For In6Sb3As2P (Cm), the biaxial strain in the (100) plane that brings the strain normal to the plane to 0.375 % within 0.090 % was sought through calculations with PBE in SIESTA 5.4.2. Results can be obtained at -1, -0.5, +0.5 and +1 %, and at no other settings.

The calculation at -1 %, the first of the series, gave 1.253 %.
Because a crystal that is stretched in a plane usually gets thinner across it, a value that is too high indicates on which side the next setting should lie. Accordingly, +0.5 % was tried, with a result of -0.340 %.
By a linear estimate, the target is reached at about -0.17 %. The run at the nearest setting, -0.5 %, yielded 0.425 %.
As this falls within the tolerance, no further settings were examined.